At which pressure does TaVO5 (Pm) have a band gap of 0.76 eV? Tolerance 0.01 eV. Runs use optB88-vdW in VASP 6.6.1. Structures were relaxed beforehand with a different method, PBE. The available settings are 0, 1.5, 3, 4.5 and 6 GPa. Nothing in between can be run.

At 0 GPa the value is 0.69 eV. Too low at the first run, which sat at the edge of the settings. So we can only go one way. The next run uses 1.5 GPa. Result: 0.70 eV. Right direction, not far enough. Next: 4.5 GPa. It gives 0.76 eV. The result is within the tolerance. The search is finished after three runs.